Sought is a crystal among 11 crystals of space group P4/mmm that contain oxygen whose Debye temperature lies within 6.0 K of 369.9 K. Calculations use MACE-MPA-0 in MACE 0.3.16, one candidate after another.

Known in advance is the mean atomic mass of every candidate:

```
candidate,mean atomic mass (u)
KLaTi2O6,37.0
Ba3Nb2SnO9,57.4
YTiSO2,40.2
Ba2RuPbO6,67.9
Ba2SrZr3O9,52.0
Rb2KAuO,84.6
KLaHf2O6,63.1
KLaZr2O6,45.6
SrCdO2,58.0
Ba2HfRuO6,65.0
Ti2SnPbO6,51.8
```

To choose the next candidate, use the trend seen earlier for crystals of space group P4/mmm that contain oxygen: those with a higher mean atomic mass mostly have a lower Debye temperature.

Candidate one, Ti2SnPbO6, has a Debye temperature of 506.6 K. The result lies above the target, so Ba2RuPbO6, whose mean atomic mass is higher at 67.9 u, is tried. It gives 370.9 K. The search therefore ends here, after two runs, with the crystal that reaches 369.9 K.